The task is to find the strain along [100] under uniaxial stress at which the volume per atom of Zr2HfTiN4 (Pmm2) reaches 11.50 Å³, within 0.01 Å³. We answer this with PBE calculations in VASP 6.6.1. Only the settings -1, 0, +1 and +2 % can be used for runs.

The search begins with a run at +2 %, which gives 11.56 Å³.

The next run uses 0 %. It was chosen because the value so far is too high and because stretching a crystal usually gives it more volume. The result is 11.43 Å³.

A straight line through the last two runs reaches the target at about +1.1 %. The nearest setting available is +1 %, which gives 11.50 Å³.

This meets the target within the tolerance, and the search is complete after three runs.

For reference, all of the runs are collected here in the order they were carried out.

| strain (%) | volume per atom (Å³) |
|---|---|
| 2 | 11.56 |
| 0 | 11.43 |
| 1 | 11.50 |